### Screening crystals of space group P-3m1 for a target volume per atom

Calculations with PBE in the unnamed plane-wave code, done for one candidate at a time, are used to find which of 14 crystals of space group P-3m1 has a volume per atom of 15.7 Å³, within 0.9 Å³. Already available for all candidates is the mean atomic mass, listed here.

```
candidate    mean atomic mass (u)
Ru2C5                        37.5
Hg2Se                       160.1
Cr2AlC                       35.7
RhIr2                       162.5
Na6Bi                        49.6
La6N                        121.1
Cs2Ir2B3Bi2                 122.3
Be2H3                         4.2
Li2H                          5.0
Cd2Cu2O                      73.6
MgCd5O6                      56.9
Pt2Br3                      126.0
Cd4Se                       105.7
ZnCd2O3                      56.4
```

Guiding the choice is a trend seen in earlier results for crystals of space group P-3m1: a higher mean atomic mass mostly goes with a larger volume per atom.

A first calculation, for Pt2Br3, yields a volume per atom of 24.9 Å³. This is too high, so a crystal with a lower mean atomic mass comes next: MgCd5O6, whose mean atomic mass is 56.9 u. It gives 12.9 Å³. According to a straight line through the last two results, the target corresponds to a mean atomic mass near 73.0 u. Cd2Cu2O, whose mean atomic mass of 73.6 u is closest among those left, yields 15.2 Å³. That is close enough to 15.7 Å³, so the search stops after three runs.